## BN (P6_3/mmc): finding the strain along [11-20] under uniaxial stress that gives the wanted minimum direct gap

For BN (P6_3/mmc), which strain along [11-20] under uniaxial stress gives a minimum direct gap of 6.31 eV? A result within 0.01 eV counts. We find out with GLLB-SC in GPAW. Before these calculations, the structures had been relaxed with rev-vdW-DF2. Only a fixed set of settings can be run: -1.6, -0.8, 0, +0.8 and +1.6 %.

We start at +0.8 %. The result is 6.34 eV. This is above the target. One point alone shows no direction, so we add a run at -0.8 %. It gives 6.40 eV.

Using a straight line through the last two runs, we expect the target near +1.60 %. The closest setting is +1.6 %, and it gives 6.31 eV. Good, that is within the tolerance. No more runs are needed.